## Screening crystals that contain tin for a chosen transverse speed of sound

Our task is to find, among 11 crystals that contain tin, a crystal with a transverse speed of sound of 1.48 km/s, within 0.08 km/s. Each candidate is calculated in turn with MACE-MPA-0, using MACE. The table below gives the mean nearest-neighbour distance of every candidate, taken from earlier calculations.

```
candidate	structure	mean nearest-neighbour distance (Å)
Sr4TiSnO8	C2/m	2.136
SiGeSn2O8	Immm	1.878
ScAuSn	P6_3/mmc	2.867
NaSn3	Cu3Au type	3.350
Mn3CuAu2Sn2	Amm2	2.783
SiGe3Sn2N8	Pm	1.845
BaCdSn2O6	R3	2.164
LiAlPtSn	F-43m	2.783
Co3Cu3Sn2	R-3m	2.543
Hf4Cu3SnO12	Im-3	2.065
YTaNi2Sn2	R3m	2.558
```

Since earlier results for crystals that contain tin mostly pair a larger mean nearest-neighbour distance with a lower transverse speed of sound, we can use the mean nearest-neighbour distance to steer the search among these candidates.

1. The first candidate is Sr4TiSnO8, and the calculation gives a transverse speed of sound of 3.39 km/s.
2. As the last result is too high, we pick ScAuSn, whose mean nearest-neighbour distance of 2.867 Å is larger, and find 2.09 km/s.
3. A linear estimate from the last two results places the target near a mean nearest-neighbour distance of 3.210 Å. Among those left, NaSn3 comes closest with 3.350 Å, and the calculation gives 1.51 km/s.

With this result inside the tolerance, we have found the crystal we were looking for.